### Locating the thickness of a film with (10-10) faces at which AlN (wurtzite) reaches the wanted mean nearest-neighbour distance

Goal: find the thickness of a film with (10-10) faces at which the mean nearest-neighbour distance of AlN (wurtzite) reaches 1.7911 Å, within 0.0030 Å. We run SevenNet-0 calculations in SevenNet. The setup allows runs at 5.4, 8.1, 10.8 and 13.5 Å and at no other settings.

Starting point 8.1 Å. Result: 1.8260 Å. The result lies above the target. To find out which way to go, we run at 13.5 Å and get 1.8569 Å. We reverse direction and run at 5.4 Å, since the last step goes the wrong way. Result: 1.7896 Å. That lies close enough to 1.7911 Å, and the search ends after three runs.